The band gap across crystals that contain silicon: looking for a given value

Which of 8 crystals that contain silicon has a band gap of 2.40 eV, within 0.20 eV? To find out, I calculated the band gap for one candidate at a time. I used vdW-DF in SIESTA. The mean atomic mass is already known for every candidate. It is listed in the table below.

\begin{tabular}{lr}
\hline
candidate & mean atomic mass (u) \\
\hline
WSi2C3 (P3m1) & 46.01 \\
Si3N4 (P6\_3/m) & 20.04 \\
MgSi2GeN4 (I-4) & 26.14 \\
Si3N4 (I-43d) & 20.04 \\
Si2SnO6 (C2) & 30.10 \\
SiO2 (I4\_1/amd) & 20.03 \\
SiO2 (Pbcn) & 20.03 \\
NbSi2 (Cmcm) & 49.69 \\
\hline
\end{tabular}

Among crystals that contain silicon, a higher mean atomic mass mostly goes with a smaller band gap. This is known from earlier results. It helps us choose the next candidate.

1. First, SiO2 (Pbcn) is calculated. The result is 4.97 eV.
2. This is too high. The next choice is Si2SnO6, which has a higher mean atomic mass of 30.10 u. Its result is 2.89 eV.
3. The last result is above the target. So I looked for a higher mean atomic mass. WSi2C3 has a mean atomic mass of 46.01 u and gives 0.00 eV.

After three runs, no matching crystal was found. The search rule and the earlier results set the expected mean atomic mass between 30.10 u and 46.01 u. However, no untried candidate has a mean atomic mass in this interval. The nearest result belongs to Si2SnO6, with a value of 2.89 eV.